The question is which strain along [100] under uniaxial stress brings the density of ZrHfMo4O16 (C2/m) to 4.122 g/cm³, within 0.002 g/cm³. Calculations with PBEsol in VASP answer it. The available settings are 0, +1, +2 and +3 %. No others can be run.

At 0 %, the first result is 4.211 g/cm³. So far the result is too high. Since stretching a crystal usually lowers its density, the next setting is +1 %. It gave 4.167 g/cm³. The linear estimate from the last two runs is about +2.0 %. The closest setting on offer is +2 %. The result is 4.121 g/cm³. The value falls inside the tolerance. The search took three runs in all.